This part of the report searches for the biaxial strain in the (0001) plane that gives Co3Ir (P-6m2) a density of states near the Fermi level of 1.21 states/eV per atom, within 0.01 states/eV per atom, based on calculations with PBEsol in GPAW. Only the settings -2, -1, 0, +1 and +2 % were available for the runs.

A first run was made at +2 % and gave 1.27 states/eV per atom. Run one used an end setting and came out too high. That leaves settings on one side only. Next is +1 %, which gives 1.25 states/eV per atom. According to a straight line through the last two points, the target lies at about -1.0 %. The nearest setting that can be used is -1 %, which gives 1.21 states/eV per atom. This meets the target of 1.21 states/eV per atom within the tolerance, which brought the search to an end.